Finding the pressure that gives CsCl (CsCl type) a chosen maximum zone-centre phonon frequency without LO shift

Our task is to find the pressure for which the maximum zone-centre phonon frequency without LO shift of CsCl (CsCl type) comes to 154.0 cm⁻¹, allowing a deviation of 3.0 cm⁻¹. The calculations are done with PBEsol in Quantum ESPRESSO 7.5. Keep in mind that the search is limited to the settings 0, 1.5, 3, 4.5 and 6 GPa, because runs can only be carried out at these.

To start, we try 0 GPa, which gives 93.2 cm⁻¹. We started at the edge of the range of settings. That result was too low, which left only the settings on one side as candidates. Of these, 3 GPa came next, with a result of 129.6 cm⁻¹.

Drawing a straight line through the last two results, we expect the target near 5.0 GPa. We take the closest setting we can, 4.5 GPa, and get 142.8 cm⁻¹. A linear estimate from the last two runs puts the target at roughly 5.8 GPa. The nearest setting available is 6 GPa, and the run there yields 154.2 cm⁻¹. This result meets the target within the tolerance, so we stopped the search at this point.